From a set of 13 germanium-doped crystals that contain antimony, a crystal with a substitution energy of -0.26 eV (tolerance 0.05 eV) is sought. The calculations are carried out with PET-OMAD-S in UPET 0.3.1, for one candidate at a time. Previous calculations give the following values of the change in volume per atom for the candidates.

\begin{tabular}{lrrr}
\hline
candidate & crystal structure & defect & change in volume (\%) \\
\hline
Al2SbAs & R3m & Ge-doped, cell of 28 atoms & -1.43 \\
Al2Ga3SbAs4 & R3m & Ge-doped, cell of 30 atoms & 0.35 \\
In3Sb2As & P-3m1 & Ge-doped, cell of 24 atoms & -0.64 \\
GaIn2Sb3 & Pm & Ge-doped, cell of 24 atoms & -1.67 \\
AlInSbAs & P3m1 & Ge-doped, cell of 36 atoms & -0.78 \\
AlB2Sb2As & P3m1 & Ge-doped, cell of 24 atoms & -0.01 \\
Hf2GaSb3 & P-4m2 & Ge-doped, cell of 24 atoms & 0.13 \\
Al4SbAs2P & P-42m & Ge-doped, cell of 32 atoms & 1.14 \\
Al3SbAs2 & Imm2 & Ge-doped, cell of 30 atoms & 0.05 \\
InSb & zinc blende & Ge-doped, cell of 32 atoms & -1.17 \\
NiSb & NiAs type & Ge-doped, cell of 32 atoms & -1.19 \\
K2AgBiSb2 & P-4m2 & Ge-doped, cell of 24 atoms & -2.02 \\
ScPd6Sb & P4/mmm & Ge-doped, cell of 32 atoms & -1.05 \\
\hline
\end{tabular}

Previous results for germanium-doped crystals that contain antimony suggest that the substitution energy is mostly higher when the change in volume per atom is larger, and the candidates are chosen accordingly.

1. Calculated first, Ge-doped Al3SbAs2 gives a substitution energy of 1.01 eV.
2. That is too high, so the next candidate has a smaller change in volume per atom: Ge-doped K2AgBiSb2, at -2.02 %. It gives -0.23 eV.

The deviation from the target is within the tolerance, which identifies this crystal as the one sought.